Which of 12 crystals of two elements has a Young's modulus of 219 GPa, within 10 GPa? The Young's modulus is calculated with PET-OMat-S in UPET, one candidate at a time. The mean nearest-neighbour distance of each candidate is known from earlier calculations and is listed below.

| candidate | mean nearest-neighbour distance (Å) |
|---|---|
| CoRu7 (Amm2) | 2.6113 |
| TaC (P-62m) | 2.1477 |
| MgAg3 (Cu3Au type) | 2.9390 |
| YAu3 (Cu3Au type) | 3.0826 |
| AlRh (CsCl type) | 2.5985 |
| Mg3Pd (Cu3Au type) | 2.9755 |
| TiPd3 (Cu3Au type) | 2.7737 |
| V3Mo5 (Im-3m) | 2.6806 |
| InSb (Immm) | 3.0463 |
| In3Sn (I4/mmm) | 3.3823 |
| YSb (zinc blende) | 3.0124 |
| FePd3 (Cmmm) | 2.7384 |

In earlier results for crystals of two elements, the mean nearest-neighbour distance and the Young's modulus mostly move in opposite directions: a larger mean nearest-neighbour distance comes with a lower Young's modulus. The search uses this.

The first candidate is Mg3Pd. Its Young's modulus comes out as 57 GPa. This is too low, so a crystal with a smaller mean nearest-neighbour distance is next: AlRh, with 2.5985 Å. It gives 239 GPa. A straight line through the last two results puts the target at a mean nearest-neighbour distance of about 2.6399 Å. Of the remaining candidates, CoRu7 is nearest, with 2.6113 Å. It gives 419 GPa. The value for CoRu7 went against the rule of thumb, away from the target. This shows that the mean nearest-neighbour distance does not account for everything. The search carries on. Since the value is too high, the search moves to a larger mean nearest-neighbour distance. MgAg3, with 2.9390 Å, gives 70 GPa. Joining the last two results by a straight line gives a mean nearest-neighbour distance of about 2.7991 Å for the target. TiPd3, whose mean nearest-neighbour distance is 2.7737 Å, is the nearest remaining choice and gives 220 GPa. This is the crystal sought. The search ends after five runs.